In this section I try to find which of 12 crystals that contain aluminium has a formation energy of -0.775 eV/atom to within 0.100 eV/atom, calculating the formation energy of one candidate after another with MACE-MPA-0 in MACE 0.3.16. The mean nearest-neighbour distance of each candidate is already known from earlier calculations and is listed in the table below.

| candidate | structure | mean nearest-neighbour distance (Å) |
|---|---|---|
| AlCo2Ru | Heusler | 2.533 |
| La2LuAlO6 | P4/mmm | 2.105 |
| Al4BiSb3 | Pmm2 | 2.700 |
| Sc2AlBN4 | Pm | 1.791 |
| LuAlGa2O6 | Cm | 1.872 |
| TiAl8Pt3 | C222 | 2.638 |
| KScTaAlO6 | P4mm | 2.049 |
| LaAl3Pd2 | P6/mmm | 2.752 |
| MgAl2O4 | Cmcm | 1.920 |
| AlGa2In2As5 | C2 | 2.531 |
| Al3NiRu2 | P-3m1 | 2.545 |
| AlGaSiO | P3m1 | 2.084 |

For crystals that contain aluminium, earlier results indicate that a larger mean nearest-neighbour distance usually goes together with a higher formation energy. This helped in deciding which candidate to try. The first calculation was done for KScTaAlO6, and the result is -2.894 eV/atom. Since the result is too low, I chose a crystal with a larger mean nearest-neighbour distance next, namely TiAl8Pt3 (2.638 Å), and it gives -0.520 eV/atom. According to a straight line through the last two results, a mean nearest-neighbour distance of about 2.575 Å should meet the target. The closest of the remaining crystals is Al3NiRu2, with 2.545 Å, which gives -0.692 eV/atom. This is close enough to the target of -0.775 eV/atom, so this crystal is the one that was sought, found after three runs.